Finding the biaxial strain in the (0001) plane at which BaCaF4 (R-3m) reaches a target volume per atom

This section seeks the biaxial strain in the (0001) plane that brings the volume per atom of BaCaF4 (R-3m) to 17.54 Å³, within 0.03 Å³. The calculations are done with PBE in VASP 6.6.1. Only the settings -1, 0, +1 and +2 % were available for the runs.

At 0 %, the first run yields 17.35 Å³. It is known that stretching a crystal usually gives it more volume. With the present value too low, the next run therefore uses +2 %, which yields 17.74 Å³. According to a linear estimate from the last two runs, the target lies near +1.0 %. The closest available setting, +1 %, gives 17.54 Å³. Since this result is close enough to the target of 17.54 Å³, the search ends.